The task is to pick, from 12 crystals that contain titanium, the one whose maximum zone-centre phonon frequency without LO shift is 797.1 cm⁻¹ within 20.0 cm⁻¹. We work through the candidates one by one, using MACE-MPA-0+D3(BJ) in MACE. For every candidate, the mean atomic mass is already known. The table lists it.

```
candidate,structure,mean atomic mass (u)
RbTiCuN2,P-4m2,45.0
YTiAl2O6,I-42m,28.7
Ti2BrN2Cl,Pmm2,39.9
TiPtS4,P2/m,61.9
Ca2ZrTiO6,Pmm2,31.5
LaTi2AgO6,P4/mmm,43.9
Ti2Pt2SiGe,R3m,97.8
BaSrTi2O6,Fm-3m,41.7
ZrTiP2Cl2,Pm,45.3
Hf2TiSe3S3,P3m1,82.0
TiSi2CO8,P3,20.3
Li2TiTeO6,R3,28.5
```

A useful pattern from earlier results: among crystals that contain titanium, a higher mean atomic mass mostly comes with a lower maximum zone-centre phonon frequency without LO shift. We will use this as a guide. We start with Ti2Pt2SiGe. The calculation gives 301.2 cm⁻¹. We are below the target, so we go to TiPtS4, whose mean atomic mass of 61.9 u is lower. This gives 322.3 cm⁻¹. The result is below the target. Following the rule of thumb, we move to a lower mean atomic mass and choose Li2TiTeO6 (28.5 u), which gives 783.8 cm⁻¹. This lies within the tolerance, so the search ends with this crystal.